### Finding the biaxial strain in the (001) plane that gives AlGa3As2N2 (Cmm2) a target in-plane stress

We look for the biaxial strain in the (001) plane at which AlGa3As2N2 (Cmm2) has an in-plane stress of -1.336 GPa, within 0.100 GPa, using PBEsol calculations in VASP 6.6.1. Calculations are available only at the following settings: -1, -0.5, +0.5 and +1 %.

The search begins at -0.5 %, with a result of -0.626 GPa. So far the result is too high. It is known that more stretching needs more tensile stress. The search therefore continues with -1 % and obtains -1.320 GPa. Here the result meets the tolerance, and the search ends.